### Adjusting the pressure to set the volume per atom of Co3NiSi4 (R3)

For Co3NiSi4 (R3), the aim was to find the pressure at which the volume per atom came to 10.27 Å³, to within 0.01 Å³. This was done by calculations with LDA, using CP2K 2026.2. No settings other than 0, 1.5, 3 and 6 GPa could be used for the runs.

A first run was made at 0 GPa. It gave 10.39 Å³. The current result was too high. As pressure lowers the volume per atom, the setting was moved to 1.5 GPa, where the value came out at 10.33 Å³. A straight line through the two most recent runs met the target at roughly 3.0 GPa. Since 3 GPa was the nearest available setting, it was taken next. It gave 10.27 Å³. With this value inside the tolerance, the search was complete after three runs.